## Finding the biaxial strain in the (001) plane that gives Cu2HgGeS4 (I-42m) a wanted mean nearest-neighbour distance

This section searches for the biaxial strain in the (001) plane that brings the mean nearest-neighbour distance of Cu2HgGeS4 (I-42m) to 2.3083 Å, within 0.0009 Å. All runs use r2SCAN in VASP 6.6.1. Our runs are limited to the settings -2, -1, 0, +1 and +2 %.

We begin with a run at 0 %, which gives 2.3043 Å.

The current value is too low, and stretching a crystal usually moves its atoms apart. The next setting is therefore +1 %. It returns 2.3088 Å.

This meets the target of 2.3083 Å within the tolerance, and the search finishes after two runs.

Interpolation between the runs places the exact value of 2.3083 Å at about +0.89 %.